# Picking out one of the crystals of the Cu3Au type with a given longitudinal speed of sound

We have 16 crystals of the Cu3Au type and want the one whose longitudinal speed of sound is 4.13 km/s, within 0.10 km/s. Each candidate gets its own r2SCAN calculation in the unnamed code, one after another.

To start with, this is the mean nearest-neighbour distance of each candidate from earlier calculations:

| candidate | mean nearest-neighbour distance (Å) |
|---|---|
| Ti3Ag | 2.884 |
| ThSn3 | 3.354 |
| VPt3 | 2.756 |
| PtIr3 | 2.734 |
| LiIn3 | 3.190 |
| PdIr3 | 2.727 |
| PdPt3 | 2.778 |
| Fe3As | 2.621 |
| ScAl3 | 2.889 |
| Ti3Zn | 2.829 |
| NbIr3 | 2.757 |
| ThSc3 | 3.350 |
| Cd3Pd | 2.971 |
| LuAl3 | 2.940 |
| YSn3 | 3.320 |
| YPb3 | 3.437 |

Earlier results for crystals of the Cu3Au type show that a larger mean nearest-neighbour distance mostly goes with a lower longitudinal speed of sound, and we use that to pick the next candidate.

1. First up is ThSn3, which gives 3.54 km/s.
2. The value is too low. The next choice is therefore LiIn3, which has a smaller mean nearest-neighbour distance of 3.190 Å, and its result is 2.99 km/s.
3. The rule of thumb let us down with LiIn3, whose result moved away from the target. The mean nearest-neighbour distance is only part of the picture, and we continue. Since that is too low, Cd3Pd, with a smaller mean nearest-neighbour distance of 2.971 Å, is next. Result: 3.62 km/s.
4. A straight line through the last two results puts the target at a mean nearest-neighbour distance of about 2.794 Å. Among the candidates left, PdPt3 comes nearest with 2.778 Å, and it gives 4.19 km/s.

So the search stops here, since this crystal is the one we were after, found after four runs.